For Y2ScAlO6 (P-6m2), the aim is a lattice parameter a of 3.4799 Å within 0.0040 Å. The pressure is varied, and each setting is calculated with PBEsol in VASP. We were able to run the calculations at 0, 1.5, 3 and 6 GPa, and at no other settings.

At 0 GPa, the starting point, the result is 3.5100 Å. Because pressure usually shortens the lattice parameters, a result that is too high tells us which side of the range to try next. We therefore choose 1.5 GPa and obtain 3.5003 Å. Drawing a straight line through the two most recent points gives roughly 4.7 GPa for the target. The closest setting we can use is 6 GPa, and it yields 3.4733 Å. Since the results at 1.5 GPa and 6 GPa bracket the target, we try 3 GPa, which lies in between, and obtain 3.4910 Å. No available setting meets the tolerance. The neighbouring settings 3 GPa and 6 GPa give results on either side of the target of 3.4799 Å, but neither is close enough. The closer of the two is 6 GPa, at 3.4733 Å. A straight line between the two results reaches the target at about 4.9 GPa.